Calculations with rev-vdW-DF2 in VASP are made one candidate at a time, to find which of 10 crystals that contain germanium has a density of 6.631 g/cm³, within 0.200 g/cm³.

Already on hand for all candidates is the mean atomic mass, given below.

| candidate | structure | mean atomic mass (u) |
|---|---|---|
| VGe2SbSe5 | P3m1 | 79 |
| Mn3Ge | Pm-3n | 59 |
| Sc2Ge2Se3S2 | P-3m1 | 60 |
| GePb6C7 | R3m | 100 |
| Ba2Ge2Se3S3 | C2/m | 75 |
| Ti2Ge2Te5 | P-3m1 | 98 |
| Mg2ZnGe3O6 | Pm | 36 |
| GeSnTeSe | Pm | 99 |
| GePBr | Ima2 | 61 |
| Ge2TeS | R3m | 76 |

Earlier results for crystals that contain germanium show that those with a higher mean atomic mass mostly have a higher density as well, which helps guide the choice. A calculation for GePb6C7 opens the search and yields 9.332 g/cm³. Above the target, then. Next in line is Mn3Ge, chosen for its lower mean atomic mass of 59 u, and it gives 8.626 g/cm³. Since the value is above the target, Mg2ZnGe3O6 follows, its mean atomic mass of 36 u being lower. It returns 4.420 g/cm³. After three runs, the search ends without a match. Judging by the results so far and the rule that steered the search, the crystal being sought should have a mean atomic mass between 36 u and 59 u, yet none of the untried candidates falls in that range. The nearest result came from Mn3Ge, at 8.626 g/cm³.